Our task is to find, among 12 crystals of space group P4/mmm, a crystal whose Debye temperature is 597.37 K, within 10.00 K. We use SevenNet-l3i5 in SevenNet and calculate one candidate after another.

The table below lists the mean nearest-neighbour distance for each candidate, taken from earlier calculations.

```
candidate  mean nearest-neighbour distance (Å)
MnFe2Ni9                                 2.491
Ba2CeNbO6                                2.271
TiInP2                                   2.619
BaSrZr2O6                                2.278
HfFe2W                                   2.629
BaSn2PbO6                                2.245
Al4NiCu                                  2.465
TaCo2Ru                                  2.651
Hf3Ti5N8                                 2.163
Mn2CoPd                                  2.550
TiVCN                                    2.090
VCd2Ge                                   2.874
```

Earlier results for crystals of space group P4/mmm show that those with a larger mean nearest-neighbour distance mostly have a lower Debye temperature. We use this to guide our choice. The first candidate is TaCo2Ru, which gives 272.59 K. Too low. So we look for a smaller mean nearest-neighbour distance and choose BaSn2PbO6, at 2.245 Å. Its result is 444.75 K. That is too low, so next we try a crystal with a smaller mean nearest-neighbour distance: TiVCN, whose mean nearest-neighbour distance is 2.090 Å. It gives 818.07 K. The linear estimate from the last two results is a mean nearest-neighbour distance of about 2.182 Å. Among those left, Hf3Ti5N8 is nearest at 2.163 Å, and its result is 590.69 K. That is the crystal we wanted. The search ends here.